Which of 8 crystals of space group R3m gives a minimum direct gap of 1.570 eV? We accept results within 0.070 eV. Calculations use HSE03 in VASP, one candidate at a time. Structure relaxation was done separately, with PBE. The table below gives the known mean atomic mass of each candidate.

| candidate | mean atomic mass (u) |
|---|---|
| Hf4SeS7 | 85 |
| Zn2TeSe | 84 |
| Al3In2As5 | 69 |
| Al3In2P5 | 47 |
| MgHgTeSe | 108 |
| CdZnS2 | 60 |
| In2AsP | 84 |
| Al3In2Sb5 | 92 |

We pick candidates using earlier results for crystals of space group R3m. In that group, a higher mean atomic mass mostly means a smaller minimum direct gap. The search begins with Al3In2P5, which gives 2.271 eV. Since the value is too high, we look for a higher mean atomic mass. Al3In2As5 has 69 u. It gives 1.147 eV. A straight line through the last two results puts the target at a mean atomic mass of about 61 u. Of the remaining candidates, CdZnS2 comes nearest (60 u). It gives 2.173 eV. Result: no match found. The search rule and the data so far put the mean atomic mass of the wanted crystal between 60 u and 69 u. Every remaining candidate falls outside that range. Closest result: Al3In2As5, 1.147 eV.